This search varies the biaxial strain in the (010) plane for CrI2 (P2_1) until its band gap comes within 0.009 eV of 0.952 eV. Each run uses SCAN in VASP 6.6.1. The geometries are those relaxed beforehand with r2SCAN+D3(BJ). Runs are possible only at 0, +1.5, +3 and +4.5 %.

We start at +4.5 % and get 1.011 eV. The first run sits at an end of the available range, and its value is too high. This leaves settings on one side only. The next run uses +3 % and gives 0.979 eV. A straight line through the last two results puts the target at roughly +1.7 %. At +1.5 %, the nearest setting available, the value is 0.936 eV. The search ends without a match. The target of 0.952 eV lies between the results for +1.5 % and +3 %, two neighbouring settings, yet both miss by more than the tolerance. +1.5 % comes closest and gives 0.936 eV. Linear interpolation puts the target at about +2.1 %.